# Which biaxial strain in the (110) plane gives Cu2O (Pn-3m) the volume per atom we want?

I want the volume per atom of Cu2O (Pn-3m) to come to 12.86 Å³, within 0.01 Å³, and I search for the biaxial strain in the (110) plane that achieves this with r2SCAN calculations in VASP 6.6.1. I can only run the calculations at -1.2, 0, +1.2 and +2.4 %, so the answer must be picked from these settings.

My first run, at -1.2 %, gives 12.82 Å³. With the value too low, I look at what we know: stretching a crystal usually gives it more volume. This points me to 0 %, and that run gives 12.86 Å³. This is close enough. The answer is 0 %, with 12.86 Å³.